This search concerns BaTiO3 (cubic perovskite). We want its band gap to come to 1.754 eV, within 0.005 eV, by choosing the shear strain between [001] and [110]. Each setting is calculated with PBE in Quantum ESPRESSO. Settings in between cannot be run. The allowed settings are 0, +1.2, +2.4 and +3.6 %.

At +1.2 %, the first run gives 1.726 eV. The value falls short of the target. A second run is needed to see the trend. At +3.6 % we get 1.657 eV. Draw a straight line through the last two results. It meets the target near +0.2 %. The closest setting we can use is 0 %, which gives 1.757 eV. The value lies within the tolerance. We stop after three runs.